A wanted longitudinal speed of sound among crystals of space group P4/mmm: work so far

My aim is a crystal among 11 crystals of space group P4/mmm with a longitudinal speed of sound of 6.945 km/s, give or take 0.200 km/s. I run PBEsol calculations in VASP for one candidate after another.

Here are the known values of the mean nearest-neighbour distance for the candidates, taken from earlier calculations.

| candidate | mean nearest-neighbour distance (Å) |
|---|---|
| In2Pd | 2.8052 |
| Co2IrMo | 2.5798 |
| ScInN2 | 2.2766 |
| Nb2CN | 2.2047 |
| ZrTaC2 | 2.2647 |
| KLaTi2O6 | 2.0916 |
| RbKF2 | 2.7371 |
| NaCaO2 | 2.3582 |
| Mg2AsH | 2.2759 |
| Rb2PtCl4 | 2.5939 |
| TiNbPb2O6 | 2.1310 |

To choose the next candidate, I relied on earlier results for crystals of space group P4/mmm: in these, a larger mean nearest-neighbour distance mostly comes with a lower longitudinal speed of sound.

I started with RbKF2. Its longitudinal speed of sound comes out as 4.003 km/s. Since the result is too low, I moved to NaCaO2, whose mean nearest-neighbour distance is smaller at 2.3582 Å. The result is 6.583 km/s. Drawing a straight line through the two latest results suggests a mean nearest-neighbour distance of roughly 2.3050 Å. The closest remaining crystal is ScInN2, at 2.2766 Å, which yields 7.378 km/s. At this stage I have no further candidate to try. According to my results and the rule behind the search, the mean nearest-neighbour distance of the wanted crystal should be between 2.2766 Å and 2.3582 Å, and none of the untried crystals lies there. The closest I reached was 6.583 km/s, for NaCaO2.